# Picking out one of the films with (010) faces by its electron affinity

Among 8 films with (010) faces, I looked for one with an electron affinity of 4.01 eV (within 0.05 eV), calculating the candidates one after another with PBEsol in SIESTA 5.4.2. These calculations start from structures that had already been relaxed with LDA.

Here are the values of band gap for the candidates, all from earlier calculations:

```
candidate	crystal structure	film	band gap (eV)
YTaO4(010)	P2/c	5.4 Å	4.726
MgZn2S3(010)	Cc	11.5 Å	2.971
Sc2GeTe3Se(010)	Imm2	5.7 Å	0.320
Si2GeN4(010)	P2_1/m	4.4 Å	0.650
Ge5Te4S(010)	Cm	8.1 Å	0.604
Pb2SeS(010)	C2/m	8.4 Å	1.095
AlGa4As5(010)	Cm	8.0 Å	1.016
LaYSc2O6(010)	Cm	5.1 Å	3.141
```

For films with (010) faces, earlier results show that the electron affinity is mostly smaller where the band gap is larger, so the search follows that trend. The first candidate is YTaO4(010), and its electron affinity comes out at 2.77 eV. The result is too low, so a crystal whose band gap is smaller comes next. That is LaYSc2O6(010) (3.141 eV), which gives 0.83 eV. This is a step away from the target for LaYSc2O6(010), which the rule of thumb did not predict, so the band gap is not the whole story. The search continues with the remaining candidates. As the result lies below the target, the search continues with Sc2GeTe3Se(010), where the band gap is smaller at 0.320 eV, and obtains 4.12 eV. Drawing a straight line through the two most recent results suggests a band gap near 0.414 eV, so the next candidate is Ge5Te4S(010), with 0.604 eV, which yields 4.02 eV. This is the crystal we were looking for, so the search stops here.